Aim of this experiment: find the biaxial strain in the (001) plane that brings the mean nearest-neighbour distance of SrTiO3 (cubic perovskite) to 2.151 Å (tolerance 0.001 Å). Method: PBE+U, as implemented in SIESTA 5.4.2. In this protocol, the allowed settings are fixed to 0, +0.8, +1.6 and +2.4 %. Intermediate settings cannot be run.

The starting point is 0 %, with a result of 2.147 Å. Known from physics: stretching a crystal usually moves its atoms apart. With the current value too low, the search moves to +1.6 % and obtains 2.155 Å.

Drawing a straight line through the last two results, we expect the target near +0.80 %. The closest setting we can use is +0.8 %. It gives 2.151 Å. The result is within the tolerance, which completes the search. In total we made three runs.

Below, the runs described in this section are listed in the order in which they were done.

```
strain (%)  mean nearest-neighbour distance (Å)
0                                         2.147
1.6                                       2.155
0.8                                       2.151
```